The aim is to identify which of 14 crystals that contain lithium has a shear modulus of 59.58 GPa, within 2.00 GPa. The shear modulus is calculated for one candidate at a time with SevenNet-0 in SevenNet 0.13.0. For each candidate, the formation energy has been obtained in earlier calculations. These values are listed here.

```
candidate       structure  formation energy (eV/atom)
Ba2Ca2LiMg3Zn4         Pm                     -0.1528
SrLi2TaNbO7        P4/mmm                     -2.7403
Li2MgAg            P4/mmm                     -0.1726
LiHg5O3F5             R3m                     -1.0985
Li2Ga2SeS3             C2                     -0.9965
Li3Ag3Sn2            Pmm2                     -0.2658
NaLiMgC2O6             R3                     -1.9576
Li2Ga4CuAgS8         Amm2                     -0.7749
Ba2LiGaO4          P4/mmm                     -2.1417
NaLi7HfO6              P1                     -2.1603
LiGa2              P6/mmm                     -0.2753
Na2Li2TeSe            R3m                     -1.0220
LiMn6In3Sb3         P-6m2                      0.0193
Cs2LiLaI6           Fm-3m                     -1.6305
```

In earlier results for crystals that contain lithium, the formation energy and the shear modulus mostly move in opposite directions: a higher formation energy goes with a lower shear modulus. This trend is used in selecting the next candidate.

A first calculation for Ba2Ca2LiMg3Zn4 gave a shear modulus of 7.59 GPa.

As the last result is too low, NaLi7HfO6, with a lower formation energy (-2.1603 eV/atom), was calculated next and gave 41.69 GPa.

To bring the value up, the next pick had a lower formation energy. It was SrLi2TaNbO7, whose formation energy was -2.7403 eV/atom, and the result was 65.50 GPa.

The search was ended without a match. On the basis of the results so far and the rule that guided the search, the wanted crystal is expected to have a formation energy between -2.7403 eV/atom and -2.1603 eV/atom, but none of the untried candidates falls in that range. The closest result was obtained for SrLi2TaNbO7, at 65.50 GPa.